## Which of the crystals that contain selenium has the wanted band gap

I want to find which of 14 crystals that contain selenium has a band gap of 2.42 eV, within 0.09 eV. I calculate the band gap one candidate at a time with GLLB-SC in GPAW. I used structures relaxed with HSE06 as input for these calculations. For each candidate the table gives the known mean atomic mass.

| candidate | structure | mean atomic mass (u) |
|---|---|---|
| BaSe | CsCl type | 108 |
| Sc2SeC | R3m | 45 |
| Ga2CuAgSe4 | I-4 | 78 |
| Ga4Si2SeS | I-4 | 56 |
| ZnCdPbSe3 | P3m1 | 104 |
| Mg2SeS | P-4m2 | 40 |
| SrCuSeF | P4/nmm | 62 |
| Ge2Bi2Se5 | Cm | 106 |
| AlAgSe2 | I-42d | 73 |
| CdPb2SeS2 | P-3m1 | 112 |
| HgPbSe2 | P-4m2 | 141 |
| HgPb2SeS2 | P-3m1 | 126 |
| SnSe2 | I-42d | 92 |
| MgZnPbSe3 | P3m1 | 89 |

Earlier results for crystals that contain selenium show that those with a higher mean atomic mass mostly have a smaller band gap. I use this to guide the choice.

Starting with CdPb2SeS2, I obtain a band gap of 1.32 eV. To bring the value up I go to a lower mean atomic mass: MgZnPbSe3 at 89 u gives 2.41 eV. So this is the one, found after two runs.